## Which of the crystals that contain calcium has the wanted effective electron mass

Which of 10 crystals that contain calcium has an effective electron mass of 1.259 mₑ, within 0.030 mₑ? The effective electron mass is calculated for one candidate at a time, with EV93 in VASP. All structures come from an earlier relaxation with r2SCAN.

The table below shows the band gap for each candidate. The values come from earlier calculations.

| candidate | structure | band gap (eV) |
|---|---|---|
| BaSrCa2Nb2O9 | P-3m1 | 3.4 |
| Ca3Ta2O8 | R-3m | 4.9 |
| Ca4As2O | I4/mmm | 1.4 |
| Ba2SrCaNb2O9 | P-3m1 | 3.2 |
| SrCa3Nb2O9 | P-3m1 | 3.3 |
| Ca8Bi3AsO2 | Amm2 | 1.1 |
| Ca8BiAs3O2 | Amm2 | 1.3 |
| Ca4BiAsO | Cmcm | 1.1 |
| Ca4Cl5F3 | Pm | 5.4 |
| Ca4Bi2O | I4/mmm | 0.9 |

For crystals that contain calcium, earlier results link the band gap and the effective electron mass. A larger band gap mostly means a larger effective electron mass. The choice of candidates follows this rule.

For Ba2SrCaNb2O9, the first candidate, the calculated effective electron mass is 0.967 mₑ.

The value falls short of the target. Ca3Ta2O8, whose band gap is larger at 4.9 eV, is calculated next. It gives 0.504 mₑ.

This goes against the rule of thumb. Ca3Ta2O8 moved the result away from the target, so other factors besides the band gap matter. The search continues. Since the value is too low, we move to a larger band gap. The candidate is Ca4Cl5F3 (5.4 eV), which gives 1.261 mₑ.

The value fits the target within the tolerance. The search ends after three runs.